Which of these 9 crystals that contain gallium has an elastic constant C12 of 140.67 GPa, within 4.00 GPa? I calculate the elastic constant C12 one candidate at a time, with HSE06 in VASP. Known mean nearest-neighbour distances of the candidates, from earlier calculations:

```
candidate   structure  mean nearest-neighbour distance (Å)
Ga2CuAgO4       P-6m2                               1.9573
Ga2CdSiAs4      I-42m                               2.4215
Al4GaAs3N2      I-4m2                               2.2120
GaP          wurtzite                               2.3604
GaBiSO6          P312                               1.7769
AgGaS2           P3m1                               2.4451
Ga2SiSe         I-42d                               2.4290
GaBiTeO6         P312                               1.9782
GaBiSeO6         P312                               1.8797
```

My choice follows earlier results for crystals that contain gallium, in which the elastic constant C12 is mostly lower where the mean nearest-neighbour distance is larger. Ga2CuAgO4 comes first. It gives 91.57 GPa. Too low a result was obtained, and the next candidate, GaBiSO6, was picked for its smaller mean nearest-neighbour distance of 1.7769 Å. Its result is 157.54 GPa. Linear estimate: the target lies near a mean nearest-neighbour distance of 1.8230 Å. The closest remaining candidate is GaBiSeO6 (1.8797 Å), which gives 137.90 GPa. This crystal fits, which ends the search.